Searching sheets that contain chlorine for a chosen ionisation energy

Using r2SCAN+rVV10 in VASP, we search 10 sheets that contain chlorine for one with an ionisation energy of 6.1 eV, allowing a deviation of 0.1 eV. Candidates are calculated one at a time. Earlier calculations give the band gap for every candidate, as shown in the following table.

```
candidate          form  band gap (eV)
ZrNCl          2 layers           2.12
CoCl2      single layer           1.51
ScTeCl     single layer           2.29
Bi2BrClO2  single layer           2.96
CrClO          2 layers           1.50
GaTeCl     single layer           2.69
Mg3ICl5    single layer           5.82
Sc2CCl2        2 layers           1.14
CdCl2          2 layers           4.42
CrCl3      single layer           2.53
```

We can narrow the search with a trend seen in earlier results for sheets that contain chlorine: those with a larger band gap mostly also have a higher ionisation energy.

A first calculation for CoCl2 gives 6.9 eV. That is too high. Moving to a smaller band gap, we take Sc2CCl2, whose band gap is 1.14 eV. Its result is 6.1 eV. Since this is close enough to 6.1 eV, we have found the crystal and stop here after two runs.